This record asks which of 13 crystals that contain iodine has a minimum direct gap of 2.4 eV, to within 0.1 eV. The minimum direct gap is calculated for one candidate at a time with PBE+D3(BJ) in VASP.

Previous calculations supply the formation energy of each candidate, shown in the table that follows.

```
candidate  structure  formation energy (eV/atom)
In4I3Cl         P3m1                       -0.61
BiTeI         P6_3mc                       -0.50
LuScI2O2        P4mm                       -2.83
CaMgPI           R3m                       -1.26
Sb2Te2ICl       P3m1                       -0.44
CdI2            P3m1                       -0.86
Zn2PI            R3m                       -0.35
Bi4Se3SI4         Pm                       -0.59
PI3              R-3                       -0.38
Sb2PI2Cl      Pmc2_1                       -0.39
Mg2IBr3         P3m1                       -1.63
BiI3           P-31m                       -0.78
HfTiI8            P2                       -1.14
```

For crystals that contain iodine, earlier results link a higher formation energy to a smaller minimum direct gap in most cases, so candidates were chosen with this in mind.

1. Starting with In4I3Cl, the calculated minimum direct gap is 1.4 eV.
2. Too low. Moving to a lower formation energy, the search takes Mg2IBr3, at -1.63 eV/atom, which returns 3.0 eV.
3. Taking the last two results as points on a straight line places the target at a formation energy near -1.25 eV/atom. With -1.26 eV/atom, CaMgPI is the nearest remaining candidate. It gives 2.4 eV.

The search ends with this crystal, whose result is within the tolerance.